For NaSbO3 (R-3) we search for the biaxial strain in the (0001) plane that gives a strain normal to the plane of 0.414 % within 0.060 %. Each run is a PET-OMat-S calculation in UPET 0.3.1. Runs are possible only at -1, -0.5, +0.5 and +1 %.

A first calculation at -1 % yields 0.571 %. Our last value was too high, and since a crystal that is stretched in a plane usually gets thinner across it, we know where to look next. The run at -0.5 % gives 0.282 %. We stop here with no setting that works. The results for -1 % and -0.5 % lie on either side of 0.414 %, and these two settings are next to each other, so there is nothing in between to try. Neither is within the tolerance. The closest is -0.5 %, giving 0.282 %, and a straight line between the two results crosses the target at about -0.73 %.